# Search over biaxial strain in the (100) plane for a chosen mean nearest-neighbour distance of VFe2Sn (I4/mmm)

The aim was to find the biaxial strain in the (100) plane at which the mean nearest-neighbour distance of VFe2Sn (I4/mmm) reached 2.595 Å, within 0.001 Å. Calculations with PBE in GPAW were used. Runs were possible only at 0, +0.5, +1 and +1.5 %.

The first run, at 0 %, gave 2.609 Å. An initial value above the target, obtained at the limit of the range, left settings on only one side to try. Next was +1 %: 2.600 Å. A linear estimate from the last two runs put the target near +1.56 %. The run at +1.5 %, the closest setting available, gave 2.595 Å. The tolerance was met at this point, and the search for 2.595 Å was complete.